To identify which of 10 crystals that contain silicon has a Debye temperature of 495.41 K within 9.00 K, we calculate the candidates one at a time with MACE-MPA-0+D3(BJ) in MACE 0.3.16.

Earlier calculations provide the volume per atom for every candidate, as the following table shows.

| candidate | structure | volume per atom (Å³) |
|---|---|---|
| BaSr2Si6N2O12 | P-3 | 13.16 |
| SiO2 | P3_121 | 12.65 |
| LaScSi2O7 | C2 | 12.81 |
| HfSiN2O | Cc | 14.89 |
| MgSiAs2O8 | Amm2 | 11.52 |
| ScNbSiGeO8 | I-4m2 | 11.11 |
| Mg2SiGeO6 | C2/m | 8.71 |
| Mg2Si | antifluorite | 20.26 |
| SiGe2Sn3N8 | Pm | 14.22 |
| CdAg2SiTe4 | I-42m | 31.05 |

We rely on earlier results for crystals that contain silicon, in which a larger volume per atom mostly accompanies a lower Debye temperature, to select among the candidates.

The first candidate, Mg2SiGeO6, gives 725.70 K. The value exceeds the target, and we choose Mg2Si, whose volume per atom is larger at 20.26 Å³. It gives 499.86 K. With this result, the search finds the crystal that matches the target of 495.41 K.